**Finding a crystal with a given effective electron mass among crystals that contain oxygen**

The task is to find, among 12 crystals that contain oxygen, one whose effective electron mass equals 0.40 mₑ within 0.02 mₑ. Calculations with mBJ in VASP 6.6.1 are done one candidate at a time. The structures used here come from an earlier relaxation with PBE. Each candidate's minimum direct gap is available from earlier calculations. These values appear in the table that follows.

```
candidate                  minimum direct gap (eV)
AgReO4 (I4_1/a)                              2.811
SnSiO4 (P6_3)                                5.246
ScIn3O6 (R3)                                 3.891
Li3AsO4 (Pnma)                               6.546
TaInSn2O6 (P4/mmm)                           2.610
Na3IO (Pm-3m)                                3.793
HfPbO3 (cubic perovskite)                    3.508
AlGa2InO6 (R3)                               4.476
Sr2SnPbO6 (I4/m)                             1.619
NaLaPb2O6 (I-42m)                            0.516
SrSn2PbO6 (Pmm2)                             2.973
CaYGaO4 (I4mm)                               5.521
```

The choice is guided by a trend. For crystals that contain oxygen, those with a larger minimum direct gap mostly show a larger effective electron mass. First, HfPbO3 is calculated. Its effective electron mass is 0.35 mₑ. This is too low. The next candidate should have a larger minimum direct gap. We take Na3IO, with a minimum direct gap of 3.793 eV. It gives 0.40 mₑ. This is the crystal we were looking for.